The aim here is to find, among 11 films with (100) faces that contain oxygen, one with a minimum direct gap of 2.65 eV to within 0.10 eV. Each candidate is calculated in turn using r2SCAN in the unnamed plane-wave code. Each candidate's mean nearest-neighbour distance has been calculated before, and the values are gathered here.

| candidate | crystal structure | film | mean nearest-neighbour distance (Å) |
|---|---|---|---|
| SiO2(100) | rutile | 12.7 Å | 1.74 |
| ZrGeO4(100) | C2/m | 16.9 Å | 1.85 |
| KLaTi2O6(100) | I-42m | 8.2 Å | 2.00 |
| TiSiO4(100) | Cmmm | 12.6 Å | 1.77 |
| Sr2TiSnO6(100) | I4/m | 11.3 Å | 2.05 |
| Sr2Ca2BiSbO(100) | I4mm | 4.8 Å | 2.70 |
| KAg2AsO4(100) | I-42m | 8.8 Å | 1.97 |
| CdSO4(100) | Pmn2_1 | 9.8 Å | 1.60 |
| SrO2(100) | Cmcm | 5.2 Å | 1.82 |
| TiWO5(100) | Pmn2_1 | 9.5 Å | 1.78 |
| ThAgPO(100) | P4/nmm | 4.0 Å | 2.40 |

Earlier work on films with (100) faces that contain oxygen suggests a helpful rule for them: where the mean nearest-neighbour distance is larger, the minimum direct gap is mostly smaller. This guides the choice. We begin with CdSO4(100), whose minimum direct gap comes out as 4.00 eV. Since the result is above the target, the next candidate should have a larger mean nearest-neighbour distance. We pick ZrGeO4(100) (1.85 Å), which gives 4.39 eV. The outcome for ZrGeO4(100) runs against the rule of thumb, so the mean nearest-neighbour distance cannot be all that matters. We proceed with the remaining candidates. Since the result is above the target, the next candidate should have a larger mean nearest-neighbour distance. We pick KLaTi2O6(100) (2.00 Å), which gives 2.70 eV. So this crystal is the one sought, found in three runs.